Here is a search problem. Which of these 13 films with (110) faces has an ionisation energy of 8.22 eV to within 0.20 eV? We answer it with the unnamed code at the r2SCAN+rVV10 level, one candidate after another. From earlier calculations we already know the band gap of every candidate:

| candidate | crystal structure | film | band gap (eV) |
|---|---|---|---|
| HfO2(110) | P4_2/mnm | 13.8 Å | 4.222 |
| LaNiBi(110) | half-Heusler | 9.4 Å | 0.460 |
| HfNiGe(110) | half-Heusler | 8.2 Å | 0.166 |
| MgO(110) | rock salt | 11.9 Å | 2.661 |
| GaP(110) | zinc blende | 7.8 Å | 1.457 |
| Cs2SiF6(110) | Fm-3m | 9.4 Å | 7.405 |
| Mn2As2O7(110) | C2/m | 15.7 Å | 1.295 |
| SrGeF6(110) | Fm-3m | 8.9 Å | 5.522 |
| CaF2(110) | fluorite | 3.8 Å | 6.819 |
| HgZnTe2(110) | I-42d | 8.9 Å | 1.485 |
| YPO4(110) | I4_1/amd | 12.2 Å | 5.442 |
| ScInN2(110) | P4/mmm | 4.5 Å | 0.269 |
| Pb7SeS6(110) | C2/m | 8.3 Å | 1.356 |

Earlier results for films with (110) faces show that those with a larger band gap mostly have a higher ionisation energy. We use this to guide the choice.

Starting with CaF2(110), we get 7.67 eV.

Being below the target, the result points to a larger band gap. For Cs2SiF6(110) (band gap 7.405 eV), the calculation gave 8.26 eV.

This crystal meets the target, and we have found it after two runs.